This search goes through 13 crystals of three elements to find one with an elastic constant C11 of 376 GPa within 10 GPa. Candidates are calculated one by one using PET-OMAD-S in UPET 0.3.1.

For each candidate, the mean nearest-neighbour distance is known from previous calculations:

```
candidate           mean nearest-neighbour distance (Å)
InAgSn (P3m1)                                     2.872
Ta3Nb3Al2 (R32)                                   2.649
Li2InRh (F-43m)                                   2.696
Hf4AlC3 (P6_3/mmc)                                2.340
Y3InC (Pm-3m)                                     2.634
Al5BiSb4 (I-4m2)                                  2.676
Ti2CuAg (P4mm)                                    2.661
HfTa3C4 (I4/mmm)                                  2.229
RuWMo2 (Heusler)                                  2.694
InB3Sb4 (R3m)                                     2.355
Al4Sb3As (R3m)                                    2.585
MoSiAs (P4/nmm)                                   2.555
Cd4TeSe3 (P-43m)                                  2.664
```

The choice is guided by what earlier results show for crystals of three elements: where the mean nearest-neighbour distance is larger, the elastic constant C11 is mostly lower.

We start with InB3Sb4, which gives 130 GPa. The value is below the target, so we go to a smaller mean nearest-neighbour distance. HfTa3C4, with 2.229 Å, gives 631 GPa. A straight line through the last two results puts the target at a mean nearest-neighbour distance of about 2.293 Å. Among the remaining candidates, Hf4AlC3 comes nearest (2.340 Å), and it gives 321 GPa. After three runs, the search ends without a match. Going by the results so far and the rule we used to choose candidates, the crystal we want should have a mean nearest-neighbour distance between 2.229 Å and 2.340 Å, but none of the untried candidates falls in that range. The closest result was the one for Hf4AlC3, at 321 GPa.